This page tracks a search: what biaxial strain in the (10-10) plane brings the density of PdF3 (R-3c) to 5.15 g/cm³, to within 0.01 g/cm³? The calculations use r2SCAN in VASP. Only 0, +1.2, +2.4 and +3.6 % are available as settings for the runs.

The first run, at 0 %, gives 5.20 g/cm³.

The current value is too high. Physics tells us that stretching a crystal usually lowers its density. On that basis we pick +1.2 % next and get 5.15 g/cm³. That is close enough to the target of 5.15 g/cm³, and the search ends.